Among 11 crystals that contain iodine, we are looking for one whose formation energy is -0.735 eV/atom, to within 0.050 eV/atom. Each candidate is calculated in turn with PET-OMAD-S in UPET.

Earlier calculations provide the volume per atom of every candidate, as listed here.

| candidate | structure | volume per atom (Å³) |
|---|---|---|
| CsRb2I3 | P-3m1 | 42.81 |
| Hf2Si2PI | P4mm | 19.55 |
| Sr2PI | R-3m | 33.27 |
| CsSnIBrCl | P4/mmm | 39.37 |
| KSr2AsI2 | P-6m2 | 36.73 |
| K2CuBiI6 | Fm-3m | 39.10 |
| Ba4I7Cl | Pm | 39.00 |
| Na3As2PI2 | Fmm2 | 32.15 |
| LiCuI2 | Pmn2_1 | 28.76 |
| Ag5I2Cl3 | Immm | 22.90 |
| Cs4GeSnICl11 | Cm | 31.48 |

For crystals that contain iodine, earlier results point to an opposite trend: a larger volume per atom mostly means a lower formation energy. That trend guides our choice. The search opens with K2CuBiI6, whose calculated formation energy is -0.863 eV/atom. The result is below the target. We therefore move to a smaller volume per atom and try KSr2AsI2 (36.73 Å³), which gives -1.443 eV/atom. With KSr2AsI2 we ended up further from the target, contrary to the rule of thumb. Clearly volume per atom does not decide everything, and we continue. We are too low, which points to a crystal with a smaller volume per atom. With 22.90 Å³, Ag5I2Cl3 fits, and it gives -0.347 eV/atom. From a straight line through the previous two results, the target should sit at a volume per atom near 27.80 Å³. The best match left is LiCuI2, whose volume per atom is 28.76 Å³, and it gives -0.778 eV/atom. This is the crystal that meets the target, found after four runs.